Our target is a change in volume per atom of 1.35 %, with a tolerance of 0.07 %. The candidates are 16 oxygen-doped crystals that contain nitrogen. We compute their changes in volume per atom one by one with PBE in VASP.

Earlier calculations provide one number per candidate, the distance to the site's neighbours. The table shows them.

| candidate | crystal structure | defect | mean distance to neighbours (Å) |
|---|---|---|---|
| TiCrN2 | P4/mmm | O-doped, cell of 32 atoms | 2.1885 |
| Ta2NbN3 | P-6m2 | O-doped, cell of 24 atoms | 2.2620 |
| Fe3N | P6_322 | O-doped, cell of 24 atoms | 1.9826 |
| Zr3Si3N8 | R3 | O-doped, cell of 28 atoms | 2.0076 |
| Y2Sc2InN5 | C2/m | O-doped, cell of 30 atoms | 2.4266 |
| YScGaN3 | P3m1 | O-doped, cell of 24 atoms | 2.3130 |
| ZrTiN | Cmmm | O-doped, cell of 24 atoms | 2.1745 |
| Ge3N4 | P31c | O-doped, cell of 28 atoms | 1.9453 |
| Ga3AlN4 | P3m1 | O-doped, cell of 32 atoms | 2.0339 |
| Si3Ge3N8 | Pm | O-doped, cell of 28 atoms | 1.8681 |
| Hf2CN | R-3m | O-doped, cell of 28 atoms | 2.3673 |
| YSc2Al2N5 | R3m | O-doped, cell of 40 atoms | 2.2515 |
| Nb4N3 | I4/mmm | O-doped, cell of 35 atoms | 2.2689 |
| Hf2SN2 | P6_3/mmc | O-doped, cell of 30 atoms | 2.1747 |
| AlN | P6_3/mmc | O-doped, cell of 32 atoms | 2.0492 |
| Y3Sc2Al2N7 | R3m | O-doped, cell of 42 atoms | 2.3217 |

We can use a trend found in earlier results for oxygen-doped crystals that contain nitrogen. In these crystals, the change in volume per atom is mostly smaller where the distance to the site's neighbours is larger. That guides our choice. The first candidate is O-doped Y3Sc2Al2N7. Its change in volume per atom comes out as -0.03 %. Too low. Next comes O-doped Ga3AlN4, with a smaller distance to the site's neighbours of 2.0339 Å. It yields 1.34 %. This is within the tolerance. So this crystal is the one we were looking for.